The aim of this search is to find the biaxial strain in the (001) plane at which the mean nearest-neighbour distance of Sc3InN (Pm-3m) reaches 2.3530 Å, within 0.0050 Å. Each run is a PBEsol calculation in VASP. No run can be made at settings other than -4.5, -3, -1.5 and 0 %.

The starting point is 0 %, and the result there is 2.3929 Å.

The next setting follows from the fact that stretching a crystal usually moves its atoms apart. Since the value so far is too high, the run is made at -3 %, and the result is 2.3411 Å.

The target falls between the results for -3 % and 0 %, so a setting between them is chosen next: -1.5 %, which gives 2.3669 Å.

The target of 2.3530 Å lies between the results for -3 % and -1.5 %, which are neighbouring settings, but neither result is within the tolerance. The closest is -3 %, with 2.3411 Å. A straight line between the two results reaches the target at about -2.3 %.